### Locating the share of N replaced by P at which GaN (rock salt) reaches a target mean nearest-neighbour distance

GaN (rock salt): the share of N replaced by P is sought at which the mean nearest-neighbour distance equals 2.1662 Å within 0.0100 Å. Runs use PBE in VASP 6.6.1. The available settings are limited to 0, 12.5, 62.5, 87.5 and 100 %.

Run 1 at 0 % yields 2.1366 Å. The first run used the setting at one end of the range, and its value came out too low. That leaves only the settings on one side, so 12.5 % is tried next. It gives 2.1724 Å. This is within tolerance. The search ends.